MgO (wurtzite): density as a function of biaxial strain in the (11-20) plane

For MgO (wurtzite), the biaxial strain in the (11-20) plane was sought at which the density equalled 2.645 g/cm³ to within 0.005 g/cm³. The density was calculated with PET-OMat-S using UPET 0.3.1. No settings other than 0, +1, +2 and +3 % could be used for the runs.

Starting at +2 %, the calculation gave a value of 2.680 g/cm³.

The current value was too high, and because stretching a crystal usually lowers its density, the search turned to the side this implied. At +3 % the result was 2.646 g/cm³. As this was within the tolerance, the search stopped at that point.